**A wanted minimum direct gap among crystals of three elements**

The search covers 11 crystals of three elements and looks for a minimum direct gap of 2.40 eV ± 0.10 eV. Each candidate gets its own LAK calculation in VASP. The crystal structures come from an earlier relaxation with PBEsol.

The mean atomic mass of each candidate, known beforehand, appears below.

| candidate | mean atomic mass (u) |
|---|---|
| AlGaO3 (R3) | 28.9 |
| Pb3SeS2 (I4/mmm) | 127.4 |
| HfTiO4 (Pmmm) | 48.4 |
| GeSn3O8 (C2/m) | 46.4 |
| BaTiO3 (R3m) | 46.6 |
| LuNbO4 (P-4m2) | 55.3 |
| Zr3Hf2O10 (C2/m) | 52.7 |
| Al2InAs3 (I-4m2) | 65.6 |
| TaNbO5 (I4mm) | 50.6 |
| ZrZnO3 (R3c) | 40.9 |
| Cd2SeS (R-3m) | 84.0 |

Among crystals of three elements, earlier results show that a higher mean atomic mass mostly goes with a smaller minimum direct gap. This guides the choice.

The first calculation treats TaNbO5 and yields 1.92 eV. Since the value is too low, we choose ZrZnO3, whose mean atomic mass is lower at 40.9 u. Its result is 4.62 eV. From a straight line through the last two points, the target falls at a mean atomic mass of about 48.9 u. We take HfTiO4 (48.4 u), the nearest one left, and get 2.40 eV. This crystal is the one the search looks for, and the search ends after three runs.